We have 13 crystals of space group Cm. We want one with an effective electron mass of 0.59 mₑ, give or take 0.04 mₑ. Each candidate is calculated separately with PBE in CP2K 2026.2. Before these calculations, the structures were relaxed. The method used for that step was r2SCAN. For each candidate, the minimum direct gap has been calculated before. These values are collected below.

```
candidate     minimum direct gap (eV)
Al3Ga3Sb4As2                     0.43
Zn4Cd2Te3S3                      0.50
Y2TiSiO7                         4.41
LaY5Al2O12                       4.65
In2SiGeO7                        2.47
LaAl2Bi5O12                      2.71
Y2ZrSiO7                         4.86
Zr3Hf3N4O6                       3.00
Al3Ga4As7                        1.04
Y2HfGeO7                         2.26
Al2GaInSe6                       1.35
Al2Ga3InN6                       1.86
Y2HfSiO7                         4.85
```

For crystals of space group Cm, a larger minimum direct gap mostly goes with a larger effective electron mass. Earlier results show this. It helps us pick the next candidate. Our first choice is Zr3Hf3N4O6. For it we obtain 1.05 mₑ. The value lies above the target. The next candidate should have a smaller minimum direct gap. Al2Ga3InN6 has 1.86 eV, and it gives 0.20 mₑ. A linear estimate from the last two results places the target near a minimum direct gap of 2.38 eV. The closest remaining candidate is In2SiGeO7, at 2.47 eV, giving 0.30 mₑ. This falls short of the target. Next we look for a larger minimum direct gap. We take LaAl2Bi5O12, whose minimum direct gap is 2.71 eV. It yields 0.60 mₑ. This is the crystal we were looking for. The search stops here.